A longitudinal speed of sound of 3.445 km/s, within 0.100 km/s, is to be found among 10 crystals of three elements. Calculations with PET-OMat-S in UPET are carried out for one candidate at a time.

The volume per atom of each candidate is known from earlier calculations and is listed in the table below.

| candidate | structure | volume per atom (Å³) |
|---|---|---|
| Co5CuPt2 | P3m1 | 12.489 |
| BaCaH4 | Pmn2_1 | 15.387 |
| Zr3HfC4 | Pm-3m | 12.922 |
| CsBaSb4 | Pm | 41.434 |
| Fe3GeN | Cmcm | 10.584 |
| WMoGe | R3m | 16.001 |
| PbTiO3 | cubic perovskite | 12.522 |
| K2CdCl4 | I4/mmm | 31.409 |
| Ta2WMo3 | P4/mmm | 16.542 |
| La4BiSb3 | Pm-3m | 35.583 |

Among crystals of three elements, earlier results indicate that the longitudinal speed of sound is mostly lower where the volume per atom is larger. The candidates are selected with this in mind. The first candidate is Co5CuPt2, for which a longitudinal speed of sound of 4.918 km/s is obtained. This result is too high, so a crystal with a larger volume per atom is taken next: K2CdCl4, with a volume per atom of 31.409 Å³. It gives 3.473 km/s. This crystal meets the target of 3.445 km/s within the tolerance and is thus the one that was sought. The search required two runs.